The aim is to find the biaxial strain in the (010) plane that brings the minimum direct gap of Si3Sn3N8 (Pm) to 1.81 eV, with a tolerance of 0.03 eV. Runs were done with LDA in CP2K. Structural relaxation was done separately with r2SCAN, and the relaxed structures were used as input. It should be kept in mind that calculations are possible at -1.2, 0, +1.2 and +2.4 % and at no other settings.

Starting at 0 %, the result is 1.67 eV. Because the value lies below the target and the direction is unknown after one run, a run at +1.2 % followed. It gives 1.48 eV. A linear estimate from the last two runs puts the target at about -0.9 %. The closest setting available, -1.2 %, was used and gives 1.82 eV. With this, the tolerance is satisfied and the search was stopped.